The task is to find the biaxial strain in the (001) plane at which Mg2ZnCdS4 (I-42m) has an in-plane stress of −1.695 GPa. A deviation of 0.100 GPa is allowed. Each run uses LDA in CP2K. Settings in between cannot be run. The allowed settings are -2.4, -1.2, +1.2 and +2.4 %.

At −1.2 %, the first run gives −0.782 GPa. So far the result is too high. Since more stretching needs more tensile stress, we move to −2.4 %. The result is −1.629 GPa. The result agrees with −1.695 GPa within the tolerance. The search ends after two runs.